HfAlPd2 (Heusler): choosing the pressure to obtain a given maximum zone-centre phonon frequency without LO shift

To find the pressure that brings the maximum zone-centre phonon frequency without LO shift of HfAlPd2 (Heusler) to 251 cm⁻¹ within 2 cm⁻¹, a series of PET-OMAD-S calculations was run in UPET 0.3.1. Calculations are, however, available only at 0, 4, 8 and 16 GPa, so the answer must be drawn from these settings alone.

At 0 GPa, the calculation yields 239 cm⁻¹. 8 GPa is taken next, because the first run, made at the outermost setting, returned a value that was too low and so left only one direction open. The value at 8 GPa is 263 cm⁻¹.

Taking the last two results to lie on a straight line gives an estimate of about 4.0 GPa, and the run is made at the nearest available setting, 4 GPa. It gives 252 cm⁻¹. The result lies within the tolerance, so no further runs are needed.